The task is to find the strain along [11-20] under uniaxial stress at which the transverse strain of SiGe (P6_3/mmc) reaches -0.483 %, within 0.050 %. PBEsol calculations in GPAW 26.7.0 provide the answer. We can run calculations only at -2.4, -1.2, +1.2 and +2.4 %.

Starting at -1.2 %, the result is 0.245 %.

The current result is too high, and a crystal that is stretched in one direction usually shrinks across it. The search therefore tries +2.4 % next and obtains -0.488 %.

This is close enough to -0.483 % to meet the tolerance, so no further runs follow.